**Search over share of Si replaced by C for a target Debye temperature of Si (P6_3/mmc)**

For Si (P6_3/mmc), the question was at which share of Si replaced by C its Debye temperature would equal 2221.42 K, within 80.00 K. It was answered with PET-OMat-S calculations run in UPET 0.3.1. The calculations could be set up only at the following settings: 0, 25, 50, 75 and 100 %.

The first run, at 75 %, gave 1329.05 K. The result lay below the target, and a second point was needed to find the direction. At 25 % the value was 722.42 K. Reversing direction, the next run was made at 100 %, giving 2214.16 K. This met the target within the tolerance. In all, three runs were made.